Which of 12 crystals that contain titanium has a mean nearest-neighbour distance of 2.164 Å, within 0.020 Å? To answer this, candidates are calculated one after another using PBEsol in VASP 6.6.1.

Each candidate's mean atomic mass is known beforehand and is given in the table below.

```
candidate,structure,mean atomic mass (u)
Zr2HfTiN4,P2/m,58.1
TiCoIr2,P4mm,122.8
Ti2SnPbO6,P4mm,51.8
TiAl3Co3Mo,R-3m,50.2
TiO2,P4_12_12,26.6
HfTiNbVO8,Cm,41.5
Ti2TaMo3,P4/mmm,94.1
Ti3Pb2S2,R-3m,88.9
TiWCN,P4/mmm,64.4
Ti7C3N4,I4mm,30.5
TiTa2Mo2C5,I4/mmm,66.2
Ti4Fe3Co,Im-3m,52.2
```

In earlier work on crystals that contain titanium, those with a higher mean atomic mass were mostly found to have a larger mean nearest-neighbour distance. Candidates are picked with this in mind.

The search starts with Ti3Pb2S2, which gives 2.529 Å.

The result lies above the target. The next choice, Ti4Fe3Co, has a lower mean atomic mass of 52.2 u and gives 2.527 Å.

With the value above the target, a candidate with a lower mean atomic mass is needed, and TiO2 (26.6 u) gives 1.806 Å.

A straight line through the two most recent results gives an estimated mean atomic mass of 39.3 u for the target. HfTiNbVO8, whose mean atomic mass of 41.5 u is the nearest available, gives 1.963 Å.

Since the result is below the target, Ti2SnPbO6 is chosen next for its higher mean atomic mass of 51.8 u. Its result is 1.968 Å.

On the basis of the search rule and the values obtained, the required mean atomic mass lies between 51.8 u and 52.2 u. None of the candidates not yet calculated has a mean atomic mass in this interval, and the search therefore stops here. The nearest value obtained was 1.968 Å, for Ti2SnPbO6.